Finding the share of In replaced by Al that gives GaIn3P4 (Pm) a target lattice parameter a

We determine the share of In replaced by Al at which GaIn3P4 (Pm) has a lattice parameter a of 6.60 Å. The tolerance is 0.02 Å. Calculations use PBEsol as implemented in SIESTA 5.4.2. Calculations are available only at 0, 33.3, 66.7 and 100 %.

The first run, at 0 %, gives 6.72 Å. Starting from the end of the range gives a value that exceeds the target. All remaining settings lie on one side. The next choice is 66.7 %, giving 6.48 Å.

Fitting a straight line to the last two points gives roughly 33 %. The nearest setting we can use is 33.3 %. It returns 6.60 Å. With this result inside the tolerance, the search stops.